**Finding the biaxial strain in the (001) plane that gives BN (zinc blende) a set maximum zone-centre phonon frequency without LO shift**

The aim is to find the biaxial strain in the (001) plane that gives BN (zinc blende) a maximum zone-centre phonon frequency without LO shift of 1077.13 cm⁻¹, to within 6.00 cm⁻¹. We run calculations with PBE in SIESTA to find it. The runs are limited to -4.5, -3, -1.5 and 0 %.

The first run is at -3 %. It gives 1114.47 cm⁻¹.
The result is too high. One run is not enough to show the direction. So we also run at 0 %, which gives 1063.79 cm⁻¹.
Since the target is between the values at -3 % and 0 %, we run at -1.5 %. This gives 1093.06 cm⁻¹.
The search ends without a match. The target is 1077.13 cm⁻¹. The results for -1.5 % and 0 % lie on either side of it, but neither is close enough. The best is 0 %, which gave 1063.79 cm⁻¹. Linear interpolation puts the target at about -0.7 %.